At which pressure does the lattice parameter a of Ag5Br4F (I4/mmm) come to 8.917 Å, within a tolerance of 0.020 Å? Calculations with r2SCAN, carried out in VASP, are used to answer this. Runs were possible at 0, 1.5, 3 and 6 GPa only, and the discussion below is confined to these settings.

A first run is made at 0 GPa, yielding 9.308 Å.

At 1.5 GPa, the calculation gives 9.182 Å. This setting was selected because the preceding value was too high and because pressure usually shortens the lattice parameters.

A straight line through the last two results reaches the target at about 4.7 GPa. The nearest available setting is 6 GPa, which gives 8.930 Å.

As this value is within the tolerance of the target, the search is concluded, having required three runs in total.

For reference, the following table lists every run in the sequence in which it was performed.

| pressure (GPa) | a (Å) |
|---|---|
| 0 | 9.308 |
| 1.5 | 9.182 |
| 6 | 8.930 |